This page tracks a search: what biaxial strain in the (0001) plane brings the volume per atom of Mg2ScSe3F (P-6m2) to 17.5 Å³, to within 0.1 Å³? The calculations use rSCAN in VASP. Only -3, -1.5, 0, +1.5 and +3 % are available as settings for the runs.

The first run, at −1.5 %, gives 17.9 Å³. So far the result is too high. We know that stretching a crystal usually gives it more volume, so the next run uses −3 % and gives 17.5 Å³. This lies within the tolerance, so the search stops here after two runs.